**Selecting one of the crystals of four elements by its formation energy**

The search looks among 9 crystals of four elements for one with a formation energy of -1.496 eV/atom, within 0.090 eV/atom. Each candidate is calculated in turn with PBEsol in VASP 6.6.1.

For each candidate, the mean nearest-neighbour distance was calculated earlier. These values appear below.

```
candidate           mean nearest-neighbour distance (Å)
Sc4ZnCdO8 (R3m)                                    2.02
MnFe2Co3Ni6 (Pmm2)                                 2.45
Mg2SiSnN4 (Aem2)                                   1.86
MnCrCoRh (P4/nmm)                                  2.51
Si2Bi3PO14 (P1)                                    1.76
Mg3Hg2SeS4 (R3m)                                   2.49
GaInTlSb3 (Imm2)                                   2.76
Sr4IrRuO8 (C2/m)                                   2.10
YScAl2N4 (R-3m)                                    2.16
```

Earlier results for crystals of four elements show that those with a larger mean nearest-neighbour distance mostly have a higher formation energy. This trend guided the choice of candidates.

The first candidate is Mg3Hg2SeS4. Its formation energy is -0.895 eV/atom.

This lies above the target. A smaller mean nearest-neighbour distance is needed. YScAl2N4 has 2.16 Å and gives -1.506 eV/atom.

The crystal meets the condition. The search took two runs.